The question is at which biaxial strain in the (0001) plane the volume per atom of TaWMo2C4 (P3m1) reaches 10.61 Å³, within 0.02 Å³. Calculations with MACE-MPA-0 in MACE are used to answer it. It should be recorded that runs were possible at -1, 0, +1 and +2 % and at no other settings.

Starting at +1 %, the calculation yielded 10.73 Å³. Given that stretching a crystal usually gives it more volume, a value that is too high indicates on which side the next setting should lie. Accordingly, 0 % was chosen and gave 10.60 Å³. This result falls within the accepted tolerance around the target of 10.61 Å³. No further setting was tested. Exactly 10.61 Å³ would correspond to approximately +0.08 %, by interpolation between the runs.